This search looks for the strain along [100] under uniaxial stress at which the mean nearest-neighbour distance of TiNiSiGe (Pm) comes to 2.4325 Å, to within 0.0010 Å. PET-OMat-S calculations, run in UPET 0.3.1. Runs are possible only at 0, +1, +2 and +3 %.

The first calculation, at 0 %, returns 2.4243 Å.

Current result: too low. Because stretching a crystal usually moves its atoms apart, +1 % is the setting to try next. The run gives 2.4296 Å.

Straight-line estimate: +1.5 %. Next run at +2 %, the nearest available, returns 2.4359 Å.

The target of 2.4325 Å is bracketed by the neighbouring settings +1 % and +2 %, yet both results miss the tolerance. The nearer one is +1 %, giving 2.4296 Å. A straight line between them reaches 2.4325 Å at about +1.5 %. No available setting meets the target.